The aim is to find the share of Si replaced by Ge that brings the lattice parameter c of Si (I4/mmm) to 4.00 Å, within 0.01 Å. Each run is a Tersoff calculation in LAMMPS 22 Jul 2025. For reference, the available settings are 0, 25, 62.5, 87.5 and 100 %, and no others.

A first run is made at 25 %. The result is 3.93 Å. The value is below the target, and a single run cannot tell the direction, so we try 87.5 % next. The result is 4.05 Å. From the last two runs, a linear estimate gives roughly 61 %. The next run is at 62.5 %, the nearest available setting, with a result of 4.00 Å. The result meets the target within the tolerance, which ends the search after three runs.